Target: a maximum zone-centre phonon frequency without LO shift of 378.9 cm⁻¹, within 20.0 cm⁻¹. Candidates: 15 crystals that contain zirconium. I calculate them one by one with MACE-MPA-0, in MACE 0.3.16. I already have the mean atomic mass for each candidate. It is listed here:

```
candidate    structure  mean atomic mass (u)
Zr2GeSnO8        P-4m2                  41.8
ZrHfCrN3          I4mm                  60.6
ZrNbO4            C2/m                  41.4
Sr2Zr2Se5O        Amm2                  76.9
Zr2TaAlW4       P4/mmm                 140.7
Ca2ZrSnO6         Amm2                  38.6
ZrHfTaO6          P3m1                  60.7
ZrW2MoN2          Amm2                  97.1
ZrW4C5           P-6m2                  88.7
ZrTa2Si6          C222                  69.1
Sr2ZrSnS2O4       I4/m                  51.3
ZrHfTiO6          Imm2                  46.0
BaZr2PbO6         I4mm                  62.3
SrZrAl4Pd4        P4mm                  71.2
Zr2Co3Ni          R-3m                  69.7
```

Among crystals that contain zirconium, a higher mean atomic mass has mostly gone with a lower maximum zone-centre phonon frequency without LO shift in earlier results. This guides my choice. First candidate: Zr2Co3Ni. Result: 293.5 cm⁻¹. Below target. The next choice is Sr2ZrSnS2O4, with a lower mean atomic mass of 51.3 u, giving 554.8 cm⁻¹. A straight line through the last two results puts the target at a mean atomic mass of about 63.7 u. Of those left, BaZr2PbO6 comes nearest, at 62.3 u. It gives 756.8 cm⁻¹. The result for BaZr2PbO6 moved away from the target, against the rule of thumb. So the mean atomic mass is not all that counts. I continue. Next is ZrTa2Si6, whose mean atomic mass of 69.1 u is higher. Its result is 379.9 cm⁻¹. That is the crystal sought. I needed four runs to find it.